Among 10 crystals that contain germanium, we look for a mean nearest-neighbour distance of 2.627 Å, to within 0.040 Å, running rVV10 in VASP 6.6.1 for one candidate after another. For guidance, the known mean atomic mass of each candidate appears in the following table.

```
candidate            mean atomic mass (u)
GeSnO2 (Cmc2_1)                     55.83
Ge2SeS (P2_1/m)                     64.07
Ga2Ge2Te5 (P-3m1)                  102.52
GeBi2Te4 (R3m)                     143.00
Ga2GeTe4 (R3m)                     103.21
GeSnTeSe (R3m)                      99.48
GeSnO2 (Pmn2_1)                     55.83
Ge2Sn4Te3Se3 (P2/m)                103.32
Ge2BiSbTe5 (P3m1)                  123.78
GePbC2 (P-6m2)                      75.96
```

The choice is guided by earlier results for crystals that contain germanium: where the mean atomic mass is higher, the mean nearest-neighbour distance is mostly larger too. With GeBi2Te4 as the starting point, the result is 3.082 Å. With the value too high, Ge2Sn4Te3Se3 is tried next for its lower mean atomic mass of 103.32 u. Result: 3.070 Å. That is too high, so a crystal with a lower mean atomic mass is next: GePbC2, whose mean atomic mass is 75.96 u. It gives 2.058 Å. From the last two results, a straight line points to a mean atomic mass near 91.34 u. Running GeSnTeSe, at 99.48 u, gives 2.897 Å. Search closed without a match. Based on the results so far and the rule guiding the search, the wanted crystal should have a mean atomic mass between 75.96 u and 99.48 u, but no untried candidate falls in that range. The closest result was that of GeSnTeSe, at 2.897 Å.